The question for SnO2 (rutile) is which biaxial strain in the (100) plane gives a minimum direct gap of 3.6 eV within 0.1 eV. Runs with GLLB-SC in GPAW settle it. Structures used here come from earlier relaxations with HSE06. We can run the calculation at -2.25, -1.5, -0.75 and 0 %, but not at any other setting.

We start at 0 % and obtain 3.2 eV.
Run one was made at the edge of the available settings. Its value was too low, which leaves settings on one side only. Setting −0.75 % comes next and gives 3.3 eV.
The change was in the right direction but too small. The next run, at −2.25 %, yields 3.6 eV.
This is within the tolerance, so the search stops here.